We have 12 crystals of space group P4/mmm that contain fluorine. We want one with a band gap of 5.3 eV, give or take 0.2 eV. Each candidate is calculated separately with PBE in GPAW. All structures had already been relaxed with PBEsol. The values here were calculated on those structures.

Each candidate comes with a known mean atomic mass. The table shows these values.

```json
[
  {"candidate": "Al2InF9", "mean atomic mass (u)": 28.3},
  {"candidate": "Cu2ClF", "mean atomic mass (u)": 45.4},
  {"candidate": "Ag2ClF", "mean atomic mass (u)": 67.5},
  {"candidate": "NbSe2F", "mean atomic mass (u)": 67.5},
  {"candidate": "SnPbF4", "mean atomic mass (u)": 67.0},
  {"candidate": "NbSF2", "mean atomic mass (u)": 40.7},
  {"candidate": "SrCdF4", "mean atomic mass (u)": 46.0},
  {"candidate": "Li2ClF", "mean atomic mass (u)": 17.1},
  {"candidate": "ScAgF4", "mean atomic mass (u)": 38.1},
  {"candidate": "NbTeF2", "mean atomic mass (u)": 64.6},
  {"candidate": "Na2ClF", "mean atomic mass (u)": 25.1},
  {"candidate": "TaO2F", "mean atomic mass (u)": 58.0}
]
```

Here is a rule of thumb for crystals of space group P4/mmm that contain fluorine. When the mean atomic mass is higher, the band gap is mostly smaller. Earlier results support this, and we use it to choose.

We calculate Cu2ClF first and get 0.0 eV. The value is below the target. Next comes a crystal with a lower mean atomic mass: Li2ClF, at 17.1 u. Its result is 6.6 eV. A linear estimate from the last two points says the mean atomic mass should be about 22.7 u. The closest remaining candidate is Na2ClF, with 25.1 u. Its result is 5.3 eV. That result falls inside the tolerance. The search ends here with this crystal, after three runs.